Finding the pressure that gives BaZrSeO2 (P4/mmm) a set lattice parameter c

We calculate the lattice parameter c of BaZrSeO2 (P4/mmm) with r2SCAN in the unnamed code at several values of the pressure until it equals 5.35 Å within 0.01 Å. The available settings are 0, 2.5, 5 and 10 GPa, and no others.

The first run, at 2.5 GPa, gives 5.29 Å.

Because pressure usually shortens the lattice parameters, a value that is too low calls for 0 GPa. Result: 5.35 Å. This matches 5.35 Å within the tolerance. The search ends after two runs.